The goal was to identify which of 13 crystals of two elements has a basal-plane Drude plasma energy of 1.95 eV to within 0.20 eV. For this purpose, the basal-plane Drude plasma energy was calculated with r2SCAN in the unnamed plane-wave code, one candidate after another.

The candidates and their Fermi velocity, taken from earlier calculations, are summarised in the following table.

| candidate | mean Fermi velocity (×10⁵ m/s) |
|---|---|
| Cu2Ir (CdI2 type) | 4.310 |
| PtIr (WC type) | 3.422 |
| Al3Ag (P4/mmm) | 11.776 |
| InAg2 (R-3m) | 12.175 |
| MgPd3 (I4/mmm) | 3.122 |
| NbW3 (P4/mmm) | 8.070 |
| ZrAs (NiAs type) | 4.644 |
| IrRu (WC type) | 5.694 |
| CuPt3 (I4/mmm) | 2.706 |
| Sn2O (CdI2 type) | 10.169 |
| Pt3W (I4/mmm) | 4.506 |
| Pd2W (I4/mmm) | 1.978 |
| Ti3In (P4/mmm) | 2.471 |

Earlier results for crystals of two elements show that those with a higher Fermi velocity mostly also have a higher basal-plane Drude plasma energy, and this trend guided the choice among the candidates.

For the first candidate, MgPd3, we obtain a basal-plane Drude plasma energy of 3.79 eV.

This is above the target, so we turned to a crystal with a lower Fermi velocity, namely Pd2W (1.978 ×10⁵ m/s), which gives 2.02 eV.

This crystal is therefore the one sought, and the search ended after two runs.